This memo tracks a search through 12 crystals that contain magnesium for a formation energy of -0.537 eV/atom, within 0.070 eV/atom. Each candidate is run separately with PBEsol in VASP 6.6.1.

We already have the mean atomic mass for all candidates, as shown in the table.

```
candidate	mean atomic mass (u)
BaMg3S4 (Pm-3m)	42.31
Mg4CoNiIr10B4 (P4/m)	109.01
MgZn3Te2SeS (Pm)	73.33
MgZnHg2Se4 (C2)	100.84
MgBeCd2Se4 (Pmm2)	71.75
MgPdF4 (Cmmm)	34.45
MgHf2O5 (Cmcm)	57.66
MgZnCd4Te6 (Cm)	108.74
MgAg2SnS4 (I-4)	60.87
Mg2ZnSn2 (P2/c)	70.28
Na4MgCdCl8 (P2/m)	36.59
MgZnBi4O12 (Pm)	62.09
```

Earlier results for crystals that contain magnesium show that a higher mean atomic mass mostly goes with a higher formation energy. We use that to guide the choice.

Starting with MgHf2O5, we get a formation energy of -3.427 eV/atom. We fell short, so the next pick has a higher mean atomic mass. That is Mg4CoNiIr10B4, with 109.01 u, giving -0.363 eV/atom. Linear estimate from the last two results: a mean atomic mass of about 106.09 u. Among the candidates left, MgZnCd4Te6 is closest (108.74 u) and gives -0.450 eV/atom. That is too high, so we move to a crystal with a lower mean atomic mass: MgZnHg2Se4, at 100.84 u. It gives -0.552 eV/atom. The search is done, since this crystal is the match. Total: four runs.